### Worked example: tuning the density of LaLuAl2O6 (P4/mmm) through the pressure

For LaLuAl2O6 (P4/mmm), we look for the pressure at which the density comes to 7.385 g/cm³, allowing a deviation of 0.008 g/cm³. Each run uses PBE in VASP 6.6.1. Calculations are available only at the following settings: 0, 1.5, 3 and 4.5 GPa.

We begin at 3 GPa and obtain 7.442 g/cm³. The value so far is too high. Because pressure raises the density, the next setting should lie on the side this indicates, so we try 0 GPa. It gives 7.334 g/cm³. The linear estimate from the last two runs is about 1.4 GPa. Taking the nearest setting, 1.5 GPa, we find 7.388 g/cm³. This is within the tolerance, so the search ends.

The table below lists every run described above, in the order in which it was made.

| pressure (GPa) | density (g/cm³) |
|---|---|
| 3 | 7.442 |
| 0 | 7.334 |
| 1.5 | 7.388 |